The aim is to identify, among 10 films with (100) faces that contain silicon, a crystal whose work function is 4.78 eV to within 0.03 eV. Candidates are calculated one after another with r2SCAN using the unnamed code.

Values of mean nearest-neighbour distance from earlier calculations are available for all candidates and are shown here.

```
candidate,crystal structure,film,mean nearest-neighbour distance (Å)
YCu2Si2(100),I4/mmm,3.9 Å,2.451
BaPt4Si4(100),I4/m,12.7 Å,2.472
HfNi2Si2(100),I4/mmm,7.4 Å,2.337
Ca5Zn4Co6Si10(100),–,"10 Å, Zn at the surface",2.431
Ru2Si(100),Pnma,7.9 Å,2.438
ZrSi(100),Pnma,10.4 Å,2.572
CoNiSi2(100),P2_1,4.4 Å,2.266
Ca5Co6Ni4Si10(100),–,"10 Å, Ni at the surface",2.373
CeCo2Si2(100),I4/mmm,7.8 Å,2.352
NiPdSi2(100),Pmn2_1,10.2 Å,2.295
```

In earlier results for films with (100) faces that contain silicon, the work function was mostly smaller when the mean nearest-neighbour distance was larger. This tendency is used to select among the candidates. For HfNi2Si2(100), the first crystal calculated, the work function is 4.73 eV. Since the result is below target, NiPdSi2(100) is chosen for its smaller mean nearest-neighbour distance of 2.295 Å. It gives 4.72 eV. Contrary to the tendency assumed, NiPdSi2(100) gives a result further from the target. Other factors besides the mean nearest-neighbour distance evidently play a part. Since the result is below target, CoNiSi2(100) is chosen for its smaller mean nearest-neighbour distance of 2.266 Å. It gives 4.78 eV. The result is close enough to 4.78 eV, so this is the crystal that was looked for. The search took three runs.